The target is a Debye temperature of 514.01 K, within 8.00 K, among 11 crystals that contain oxygen. The Debye temperature is obtained for one candidate at a time from PBEsol calculations in CP2K. The known mean atomic masses of the candidates are listed in the table below.

| candidate | structure | mean atomic mass (u) |
|---|---|---|
| WSiO4 | I-4m2 | 46.0 |
| Ca4S3O | Pm-3m | 34.1 |
| BaIrO3 | cubic perovskite | 75.5 |
| SiO2 | rutile | 20.0 |
| Ba3InO | Pm-3m | 108.6 |
| HfSO | P2_13 | 75.5 |
| TiSiO4 | F-43m | 23.3 |
| Ba2TaSnO6 | P4/mmm | 67.0 |
| BaTaO3 | cubic perovskite | 73.3 |
| ZrPb2O6 | P-3m1 | 66.8 |
| Ba2ZrTiO6 | Fm-3m | 51.0 |

Within crystals that contain oxygen, earlier results show a lower Debye temperature mostly accompanying a higher mean atomic mass, which guides the selection.

For SiO2, the first candidate, the calculated Debye temperature is 948.97 K.

This is too high, so a crystal with a higher mean atomic mass is taken next: BaIrO3, whose mean atomic mass is 75.5 u. It gives 378.64 K.

A straight line through the last two results puts the target at a mean atomic mass of about 62.3 u. Of those left, ZrPb2O6 comes nearest (66.8 u), and it gives 366.83 K.

The result for ZrPb2O6 moved away from the target, contrary to the rule of thumb, so the mean atomic mass is evidently not the only factor. The search continues. With the value too low, WSiO4 is chosen next for its lower mean atomic mass of 46.0 u. Its result is 518.62 K.

This crystal is therefore the one sought, and the search ends.